### Which of the crystals that contain calcium has the wanted electronic permittivity?

Our goal is an electronic permittivity of 2.635, within 0.070, among 10 crystals that contain calcium. We compute the electronic permittivity of one candidate after another with r2SCAN in the unnamed plane-wave code. Previous calculations supply the minimum direct gap for all candidates, which the table shows.

| candidate | minimum direct gap (eV) |
|---|---|
| Ca3LiMgB3N6 (R-3m) | 3.22 |
| Ca2MgO3 (P-3m1) | 5.18 |
| CaCO3 (R-3c) | 5.91 |
| CaZrF6 (Fm-3m) | 7.70 |
| Ca3PbF8 (Pm-3m) | 6.09 |
| Sr3CaO4 (Pm-3m) | 3.82 |
| Ca2TaAlO6 (Fm-3m) | 4.15 |
| Ca2SiO4 (I4/mmm) | 5.71 |
| Ca2AuBrO2 (R-3m) | 3.25 |
| CaCu2SiSeS3 (Cm) | 2.09 |

Among crystals that contain calcium, a larger minimum direct gap mostly goes with a lower electronic permittivity, according to earlier results. This guides our next pick.

1. We begin the search with Ca2MgO3 and obtain 3.453.
2. The value is too high. Next comes Ca3PbF8, whose minimum direct gap of 6.09 eV is larger, and it gives 2.453.
3. A linear estimate from the last two results points to a minimum direct gap of about 5.92 eV. We take CaCO3, at 5.91 eV the closest remaining candidate, and obtain 2.625.

With this crystal the search is complete after three runs, since it is the one we are looking for.